Calculations with PBEsol in GPAW are used to search 10 crystals of space group Cm that contain nitrogen for one with a band gap of 1.5 eV, within 0.1 eV. Only one candidate is calculated at a time. The crystal structures had been relaxed with PBE before these calculations were made.

Below, each candidate is listed together with its known mean atomic mass.

```
candidate,mean atomic mass (u)
TiSiN2O,24.0
ScAl2GaIn2N6,40.2
GaIn5N6,60.7
Al3Ga5N8,33.9
AlIn2BN4,40.4
YAl3Ga2N6,32.8
YGaN2,46.7
YScAl8In2N12,31.1
YAl2In3N6,47.6
ScGaN2,35.7
```

Among crystals of space group Cm that contain nitrogen, a higher mean atomic mass has mostly been found to go with a smaller band gap. The choice of candidates is guided accordingly.

The first candidate is TiSiN2O, and its band gap is found to be 2.0 eV.

Since the result exceeds the target, the next candidate should have a higher mean atomic mass. YScAl8In2N12 is chosen (31.1 u), and 2.4 eV is obtained.

The result for YScAl8In2N12 has moved away from the target, contrary to the rule of thumb, so the mean atomic mass is evidently not all that matters. The search is nevertheless continued. A value above the target calls for a crystal with a higher mean atomic mass. The choice falls on AlIn2BN4 (40.4 u), which yields 0.6 eV.

A straight-line estimate gives a mean atomic mass of approximately 35.8 u for the target. Of the candidates left, ScGaN2 lies nearest, at 35.7 u, and a value of 2.5 eV is found.

If the last two results are joined by a straight line, the target corresponds to a mean atomic mass of roughly 38.2 u. Among those not yet calculated, ScAl2GaIn2N6 (40.2 u) is nearest, and the result is 1.5 eV.

The search is concluded here, as this crystal gives the required value.